Finding the thickness of a film with (110) faces that gives MgCuSn (half-Heusler) a chosen mean nearest-neighbour distance

The target is a mean nearest-neighbour distance of 2.6009 Å for MgCuSn (half-Heusler), with a tolerance of 0.0020 Å. Runs with PBEsol in VASP are made at different values of the thickness of a film with (110) faces until it is met. The accessible settings are limited to 4.4, 6.5, 8.7 and 10.9 Å.

The first setting tried is 6.5 Å. It gives 2.6228 Å. The value so far exceeds the target. To find the direction, a second run is made at 8.7 Å, which gives 2.6237 Å. The last change took the value further from the target. The setting is moved to the other side, to 4.4 Å. The result is 2.5999 Å. The target of 2.6009 Å is thus met within the tolerance. The search ends after three runs.